The task is to pick from 11 crystals that contain magnesium the one whose band gap is 0.8 eV, to within 0.1 eV. Each candidate in turn is calculated with PBEsol, using VASP 6.6.1.

Earlier calculations give the formation energy of each candidate:

| candidate | structure | formation energy (eV/atom) |
|---|---|---|
| Mg4Cr4P4BrCl3 | Imm2 | -0.34 |
| Mg5ZnHg2Te4S4 | P1 | -0.75 |
| Mg2GaAgSe4 | Pmn2_1 | -0.81 |
| Mg3ZnGe2O8 | P-3m1 | -2.16 |
| MgCdSi2As4 | I-4 | -0.19 |
| Mg3Ag2P2Te | P4/mmm | -0.32 |
| KMg2GaS4 | I-42m | -1.17 |
| MgIn4HgS8 | F-43m | -0.68 |
| Mg4Ta2O9 | P3c1 | -2.91 |
| Mg3CdO4 | P-43m | -2.25 |
| Mg2AsCl | P3m1 | -1.02 |

Earlier results on crystals that contain magnesium show formation energy and band gap moving in opposite directions in most cases. So a higher formation energy points to a smaller band gap. We start with Mg3Ag2P2Te, which gives 0.0 eV. This lies below the target. We move to a lower formation energy and pick Mg2GaAgSe4 (-0.81 eV/atom). It gives 1.4 eV. With a straight line through the last two results, we expect the target near a formation energy of -0.60 eV/atom. We take MgIn4HgS8 (-0.68 eV/atom) and get 0.9 eV. This crystal fits. No further candidate is needed.